Aim: find the pressure at which the lattice parameter a of AlGaO3 (R-3) reaches 4.923 Å, within 0.002 Å. Calculations with PET-OMat-S in UPET answer this. The available settings are 0, 1.5, 3 and 4.5 GPa. No other setting can be run.

At 0 GPa, the first run gives 4.934 Å. Result so far: too high. From physics, pressure usually shortens the lattice parameters. The search therefore continues with 1.5 GPa, which gives 4.923 Å. This is close enough. The search stops.